Target maximum zone-centre phonon frequency without LO shift among crystals of four elements

Target: a maximum zone-centre phonon frequency without LO shift of 261.69 cm⁻¹, within 30.00 cm⁻¹, among 16 crystals of four elements. Each candidate is calculated in turn with SevenNet-l3i5 in SevenNet 0.13.0.

The table lists the volume per atom of the candidates, taken from earlier calculations.

| candidate | structure | volume per atom (Å³) |
|---|---|---|
| BaCuSnSe4 | I4mm | 27.8 |
| Hf2NbVN4 | C2/m | 10.8 |
| TiCr4CN4 | P3m1 | 8.6 |
| Si5SnPbC5 | Pm | 14.8 |
| ScAlN2O8 | C2 | 11.6 |
| Mg2SiGeN4 | Pc | 11.5 |
| Ag2AuAsO4 | I-42m | 15.4 |
| LuYZrTa | Pmm2 | 24.8 |
| Li4Cd2SnPb | R-3m | 19.6 |
| CsRbSnCl6 | F-43m | 32.9 |
| MgZnGe2O4 | P3m1 | 14.6 |
| Na3CaBiSe4 | P-43m | 32.9 |
| Al3CoNiPt | Amm2 | 12.9 |
| AlGa3In2N6 | Cm | 12.9 |
| Li3Ta2NbO9 | P-3m1 | 12.6 |
| LiNiBrO6 | P312 | 10.8 |

Earlier results for crystals of four elements show that those with a larger volume per atom mostly have a lower maximum zone-centre phonon frequency without LO shift, which guides the choice.

1. The first candidate is LuYZrTa, with a maximum zone-centre phonon frequency without LO shift of 140.74 cm⁻¹.
2. To raise the result, Ag2AuAsO4 is chosen for its smaller volume per atom of 15.4 Å³. It gives 692.14 cm⁻¹.
3. The result is too high. Next is Li4Cd2SnPb, whose volume per atom is larger (19.6 Å³), giving 259.61 cm⁻¹.

The result meets the target of 261.69 cm⁻¹ within tolerance, and the search ends with this crystal after three runs.